Among 10 crystals that contain molybdenum, I look for one with a shear modulus of 201.16 GPa, within 4.00 GPa, calculating one candidate at a time with PET-OMAD-S in UPET 0.3.1.

The table below lists the formation energy of each candidate from earlier calculations.

```
candidate  structure  formation energy (eV/atom)
Ti3MoN4        P-6m2                     −1.4979
WMoSi3Ge        Amm2                     −0.4096
W3MoSi8         P2/m                     −0.4840
WMoSi4          Cmmm                     −0.5250
TaWMo2Si8      I-4m2                     −0.5251
PtIrMo6         Pm-3                     −0.1037
Ta2WMo2C5       P3m1                     −0.2576
TaMoSi          Fmmm                     −0.4843
TiMo            Cmmm                     −0.0929
NbMo3           R-3m                     −0.0561
```

Earlier results for crystals that contain molybdenum show that those with a higher formation energy mostly have a lower shear modulus, and I use that to guide the choice. For WMoSi3Ge, the first candidate, the shear modulus comes out at 156.20 GPa. The value is too low. Next is TaWMo2Si8, with a lower formation energy of −0.5251 eV/atom, and it gives 150.58 GPa. The value for TaWMo2Si8 moves away from the target, which shows that the formation energy is not the whole story. Since the result lies below the target, I pick Ti3MoN4, whose formation energy is lower at −1.4979 eV/atom. It gives 200.60 GPa. This lies within the tolerance, so the search ends with this crystal after three runs.